Density of InP (zinc blende) as a function of strain along [110] under uniaxial stress

The aim is to find the strain along [110] under uniaxial stress at which the density of InP (zinc blende) equals 4.580 g/cm³ to within 0.005 g/cm³. Calculations were performed with PBE in VASP 6.6.1. Within this data set, the setting takes the values -2.4, -1.2, 0, +1.2 and +2.4 % only.

The first run, at -2.4 %, gives 4.632 g/cm³. Because stretching a crystal usually lowers its density and the present value is too high, setting 0 % was taken next. It gave 4.578 g/cm³. This value lies within the tolerance of the target, and the search stops here. Exactly 4.580 g/cm³ is expected at about -0.09 %, as interpolated between the runs.